We search 14 crystals that contain tellurium for a crystal with a minimum direct gap of 1.56 eV, accepting deviations up to 0.05 eV. Each candidate is calculated separately with SCAN in VASP. The structures used here were not relaxed in the present calculations but had previously been relaxed with r2SCAN. To guide the search, we use the mean atomic mass, which is known for each candidate and is shown below.

```
candidate     structure  mean atomic mass (u)
Zn5Te2Se2S         Imm2                    77
WTeO6              P2/m                    51
ZnCd5Te6           P31m                   116
KScTeS             Pmm2                    61
Zn2SnTe2Se           Cm                    97
In2TeO             Ima2                    93
Sn8Pb2Te5Se5         Cm                   120
Cd2HgTe2S          Imm2                   119
Cd5TeSe2S2        I-4m2                    91
Al4CdAs4Te          R3m                    65
Cd4HgTe5           Imm2                   129
Zn2CdTe3           P3m1                   104
Sc2GeTe2Se2       I-4m2                    82
In2TeS             Ima2                    97
```

In earlier results for crystals that contain tellurium, those with a higher mean atomic mass have mostly shown a smaller minimum direct gap, and the selection of candidates relies on this.

1. The search starts with In2TeS, whose minimum direct gap is calculated to be 0.19 eV.
2. This is too low, so the next candidate should have a lower mean atomic mass. We choose WTeO6, whose mean atomic mass is 51 u, and obtain 1.55 eV.

This lies within the tolerance around the target of 1.56 eV, so this crystal is the one sought, found after two runs.